Finding the biaxial strain in the (001) plane at which Si4GeSnC4 (Imm2) reaches a target mean nearest-neighbour distance

The aim is to find the biaxial strain in the (001) plane at which the mean nearest-neighbour distance of Si4GeSnC4 (Imm2) equals 1.991 Å to within 0.003 Å. I use PET-OMat-S calculations carried out with UPET. I could only run calculations at -3, -1.5, 0, +1.5 and +3 %, so the answer is restricted to these settings.

The initial run at -1.5 % gives a value of 1.978 Å. At this point my result was too low. It is known that stretching a crystal usually moves its atoms apart, so the next setting I chose was 0 %, and it yielded 1.991 Å. The result agrees with 1.991 Å within the tolerance, which concluded the search. In total I made two runs.